### Tuning the maximum zone-centre phonon frequency without LO shift of ZrHf (WC type) by biaxial strain in the (0001) plane

The aim is to find the biaxial strain in the (0001) plane at which the maximum zone-centre phonon frequency without LO shift of ZrHf (WC type) reaches 124.9 cm⁻¹, within 1.0 cm⁻¹. This is determined with SevenNet-l3i5 calculations in SevenNet. Runs are available at 0, +1, +2 and +3 % and at no intermediate or further settings.

The run at 0 % is the first and gives 101.9 cm⁻¹.

With the first run at the edge of the range giving too low a value, the search could only move in one direction. +1 % was therefore used next and gave 111.6 cm⁻¹.

The straight line through the two most recent results crosses the target at about +2.4 %. At +2 %, the nearest setting available, the result is 119.1 cm⁻¹.

A straight line through the last two runs reaches the target at about +2.8 %. The nearest available setting is +3 %, which gives 125.2 cm⁻¹.

This is sufficiently close to the target of 124.9 cm⁻¹, so the search ends after four runs.